We seek the strain along [100] under uniaxial stress at which SiPbCl6 (C2) has a transverse strain of −0.81 % (tolerance 0.09 %). The transverse strain is calculated with MACE-MPA-0+D3(BJ), using MACE. We may carry out runs at -2.4, -1.2, +1.2 and +2.4 % and at no intermediate or additional settings.

A first calculation at −1.2 % yields 0.45 %. So far the result is too high, and a crystal that is stretched in one direction usually shrinks across it. This points to +2.4 %, where we obtain −0.86 %. The result agrees with the target of −0.81 % within the tolerance, so no further runs are needed.